The question considered here is the strain along [111] under uniaxial stress at which CdAg (CsCl type) attains a transverse strain of -0.38 %, with a tolerance of 0.07 %. Calculations with PBEsol, carried out in the unnamed code, are used to answer it. Calculations are available only at -2.4, -1.2, +1.2 and +2.4 %.

A first calculation at +2.4 % yields -0.75 %. Because a crystal that is stretched in one direction usually shrinks across it, a value that is too low points to -1.2 % as the next setting. This run gives 0.35 %. A straight line through the two most recent results suggests the target near +1.2 %. The closest available setting is at +1.2 %, and there the value is -0.36 %. With this result inside the tolerance, the search is complete after three runs.